### Solution: choosing the strain along [0001] under uniaxial stress that gives ZnHgS2 (P3m1) its wanted band gap

Sought is the strain along [0001] under uniaxial stress that brings the band gap of ZnHgS2 (P3m1) to 0.218 eV, to within 0.006 eV, as calculated with PBEsol+U in Quantum ESPRESSO 7.5. All structures come from an earlier relaxation with PBE, a different method. At settings other than -1.6, -0.8, 0, +0.8 and +1.6 %, no runs are possible.

Starting at 0 %, the result is 0.251 eV. The result lies above the target. To find the direction, a second run is made at -1.6 %: 0.309 eV. By a linear estimate from the last two runs, the target lies near +0.91 %. The closest setting available, +0.8 %, gives 0.217 eV. The search therefore ends here, after three runs, with a result close enough to 0.218 eV.

Listed below, in order of execution, are the runs described so far.

| strain (%) | band gap (eV) |
|---|---|
| 0 | 0.251 |
| -1.6 | 0.309 |
| 0.8 | 0.217 |